Among 10 crystals of space group P-62m that contain molybdenum, we look for one with a transverse speed of sound of 1.540 km/s, to within 0.060 km/s. Calculations use PET-OMat-S in UPET, one candidate per run. We start from the volume per atom of each candidate, known from earlier calculations:

```
candidate   volume per atom (Å³)
NbMoSi                    15.592
TiMoGe                    15.900
CoMoGe                    13.534
HfNb2Mo3N6                10.733
Mo6Si2Ge                  14.992
Hf6Ga2Mo                  20.251
TiMoSi                    15.162
RuMoSi                    14.149
Hf2NbMo3N6                10.829
Mo6As5P                   15.986
```

We choose candidates with one rule in mind: in earlier results for crystals of space group P-62m that contain molybdenum, those with a larger volume per atom mostly had a lower transverse speed of sound.

For Mo6As5P, the first crystal calculated, the transverse speed of sound is 3.661 km/s.

The value is above the target. A larger volume per atom is therefore sought, and Hf6Ga2Mo (20.251 Å³) is calculated next, giving 1.545 km/s.

The result is close enough to 1.540 km/s, so we have found the crystal we were after.